The aim here is to find the biaxial strain in the (0001) plane at which MgZn2O3 (P-3m1) has a static permittivity of 26.7, to within 0.8, using PBEsol in Quantum ESPRESSO 7.5. We can run calculations at 0, +1.5, +3 and +4.5 %, and at no other settings.

A first calculation at +4.5 % yields 28.2.

With the first run already at an end of the range and its value too high, there was just one direction left to go. Moving that way to +3 % gave 24.3.

The search ends without a setting that meets the tolerance. The target of 26.7 lies between the results for +3 % and +4.5 %, two neighbouring settings, but neither is close enough. The nearer of the two is +4.5 %, with 28.2, and a straight line between the two results reaches the target at about +3.9 %.